## On the share of Ti replaced by Sn required for a target density in TiO2 (I4_1/amd)

At which share of Ti replaced by Sn the density of TiO2 (I4_1/amd) reaches 4.897 g/cm³, within 0.100 g/cm³, is determined below by a series of PET-OMat-S calculations in UPET 0.3.1. The available runs are restricted to the settings 0, 25, 50, 75 and 100 %.

Starting at 100 %, the calculation returns 5.874 g/cm³. Because the initial run was made at the extreme setting and its value was too high, the search could continue in one direction only. At 50 % the value is 4.875 g/cm³. The value is within the tolerance of the target, so the search stops here, after two runs in total. The setting for exactly 4.897 g/cm³, interpolated between the runs, is about 51.1 %.